We want the volume per atom of Ba4As3 (I-43d) to be 35.08 Å³, within 0.04 Å³. The question is which strain along [001] under uniaxial stress gives this. Calculations with PBE+D4 in CP2K answer it. Calculations are available only at -4.5, -3, -1.5 and 0 %.

First, a run at 0 %. This gives 35.72 Å³. The value so far is too high. We know that stretching a crystal usually gives it more volume. So the next setting is −1.5 %, on the side this points to. It gives 35.40 Å³. By a linear estimate, the target is reached at about −3.0 %. We take −3 %, the nearest setting. The run gives 35.10 Å³. That is within the tolerance, and no further run is needed.